The task is to find, among 10 crystals of two elements, a crystal whose shear modulus is 39.84 GPa within 1.00 GPa. I run RPBE+D3 in VASP for one candidate after another. Here is the mean nearest-neighbour distance of each candidate, as known from previous calculations.

| candidate | mean nearest-neighbour distance (Å) |
|---|---|
| AlSb (wurtzite) | 2.68 |
| AlN (wurtzite) | 1.89 |
| AlP (wurtzite) | 2.37 |
| InP (zinc blende) | 2.57 |
| AlAs (wurtzite) | 2.47 |
| InAs (zinc blende) | 2.67 |
| GaBi (zinc blende) | 2.78 |
| InSb (zinc blende) | 2.86 |
| InN (zinc blende) | 2.19 |
| GaSb (zinc blende) | 2.68 |

Among crystals of two elements, earlier results show that a larger mean nearest-neighbour distance mostly comes with a lower shear modulus. So I use the mean nearest-neighbour distance to decide which candidate to try.

I start with AlSb. The calculation gives 29.09 GPa.

I need a higher value, so I go to a crystal with a smaller mean nearest-neighbour distance. For InP, with 2.57 Å, I get 29.86 GPa.

Too low. The next candidate should have a smaller mean nearest-neighbour distance, so I pick AlAs (2.47 Å), which gives 39.37 GPa.

With this result I have found the crystal I was looking for.